**SnS2 (CdI2 type): setting the density of states near the Fermi level by means of the share of Sn replaced by Nb**

A search was made for the share of Sn replaced by Nb at which the density of states near the Fermi level of SnS2 (CdI2 type) equals 0.42 states/eV per atom to within 0.02 states/eV per atom, using optPBE-vdW as implemented in VASP. Only the settings 25, 50, 75 and 100 % can be examined, as the runs are restricted to these values.

Starting at 75 %, the calculation gives 0.46 states/eV per atom.

Since the value exceeds the target and one run gives no indication of direction, the next calculation is placed at 50 %, yielding 0.36 states/eV per atom.

Although the target of 0.42 states/eV per atom lies between the values obtained at the neighbouring settings 50 % and 75 %, neither value is within the tolerance, so the search found no setting. The nearest result, 0.46 states/eV per atom, belongs to 75 %, and interpolating along a straight line gives about 65 % as the point where the target would be reached.